The target is a volume per atom of 15.09 Å³, with a tolerance of 0.10 Å³, among 9 crystals of space group P2_1/m. Each candidate is calculated separately with SevenNet-l3i5 in SevenNet. For each candidate the mean atomic mass is already available, as listed here.

```
candidate   mean atomic mass (u)
Ge2SnN4                    45.71
Zr2N2O                     45.29
PtIrSi2                   110.87
VCo2NiSi2                  47.28
Hf2NiPtSi2                111.15
VCo2PtSi2                  70.01
NiPdSi2                    55.32
Zr2SiGe                    70.79
VCo2PdSi2                  55.23
```

Earlier results for crystals of space group P2_1/m show that those with a higher mean atomic mass mostly have a larger volume per atom. That guides the choice of the next candidate.

Starting with VCo2PtSi2, the calculated volume per atom is 12.31 Å³.

To bring the value up, the next candidate has a higher mean atomic mass: PtIrSi2 (110.87 u). The result is 15.07 Å³.

That matches the target within the tolerance, so the search stops with this crystal.